Calculations with PBEsol in Quantum ESPRESSO are used to determine the pressure at which Zr2Pb3O7 (I4/mmm) reaches a volume per atom of 14.47 Å³, allowing a deviation of 0.05 Å³. Calculations are available only at 0, 3, 6 and 12 GPa, so the answer can be given only in terms of these settings.

The search begins at 0 GPa, where the calculation yields 14.92 Å³. The value obtained so far is too high, and since pressure lowers the volume per atom, the next run was placed at 3 GPa, which gave 14.63 Å³. Drawing a straight line through the two most recent runs places the target at roughly 4.7 GPa, so the next run is made at the nearest available setting, 6 GPa, and gives 14.37 Å³. The search ends without a setting that meets the tolerance. The target of 14.47 Å³ lies between the results at the neighbouring settings 3 GPa and 6 GPa, yet neither comes close enough, the nearer being 6 GPa with 14.37 Å³. A straight line between the two results would reach the target at about 4.8 GPa.